## Finding the pressure at which SiS2 (CdI2 type) reaches a given mean nearest-neighbour distance

The task is to determine at which pressure the mean nearest-neighbour distance of SiS2 (CdI2 type) comes to 2.26 Å within 0.01 Å. Each run is an r2SCAN+D3(BJ) calculation in VASP 6.6.1. Runs are available only at 0, 2, 4 and 8 GPa, and no intermediate settings may be used.

A first calculation at 0 GPa yields 2.30 Å. So far the value is too high. Since pressure usually brings the atoms closer together, the next setting should lie on the side that corrects this, and we therefore try 2 GPa, which gives 2.29 Å.

The straight line through the two latest runs meets the target at about 8.0 GPa. Taking the nearest available setting, 8 GPa, we find 2.26 Å. This falls within the tolerance, and with it the search ends after three runs in all.